# Pressure and the mean nearest-neighbour distance of ZrTaSiGe (Pmmm)

This section determines, by PBE calculations in VASP 6.6.1, the pressure for which the mean nearest-neighbour distance of ZrTaSiGe (Pmmm) is 2.628 Å, within 0.002 Å. Results may be obtained at 0, 4, 8 and 12 GPa, but not at intermediate or other settings.

A first calculation at 4 GPa gives a value of 2.656 Å. At this stage the result was too high. It is known that pressure usually brings the atoms closer together. Accordingly, the search moved to 8 GPa, where the calculated value was 2.641 Å. A straight line through the last two runs reaches the target at about 11.5 GPa. The nearest available setting, 12 GPa, gives 2.628 Å. This satisfies the tolerance. In total the search comprised three runs.